## The Fermi velocity of crystals that contain tin and the choice of a crystal

We now seek, among 12 crystals that contain tin, a crystal with a Fermi velocity of 12.9 ×10⁵ m/s, allowing 0.4 ×10⁵ m/s. The Fermi velocity is obtained with PBEsol in GPAW for one candidate after another.

Earlier calculations give the mean nearest-neighbour distance of every candidate. These values are collected in the following table.

```
candidate          mean nearest-neighbour distance (Å)
CoCu2Sn (Heusler)                                2.584
TiGeSnC (P3m1)                                   2.180
ZnNiSn2 (P-3m1)                                  2.552
Si3Sn (Fm-3m)                                    2.837
AgSn (I4_1/amd)                                  3.033
VSnPbC (P3m1)                                    2.212
CoNi2Sn (Heusler)                                2.537
CuAgSn2 (Pmm2)                                   2.743
Al3Sn (I4/mmm)                                   2.977
Si3Sn (R-3m)                                     2.535
NiRh2Sn (Heusler)                                2.650
Ag2HgSn (F-43m)                                  2.973
```

For crystals that contain tin, previous results indicate that the mean nearest-neighbour distance and the Fermi velocity tend to rise together, those with a larger mean nearest-neighbour distance mostly having a higher Fermi velocity. We use this to pick candidates. For CoCu2Sn, the first candidate, the calculation gives a Fermi velocity of 3.9 ×10⁵ m/s. The result lies below the target. We therefore turn to a crystal with a larger mean nearest-neighbour distance, namely Al3Sn (2.977 Å), and obtain 13.2 ×10⁵ m/s. At 13.2 ×10⁵ m/s, Al3Sn meets the target of 12.9 ×10⁵ m/s, so the search is complete.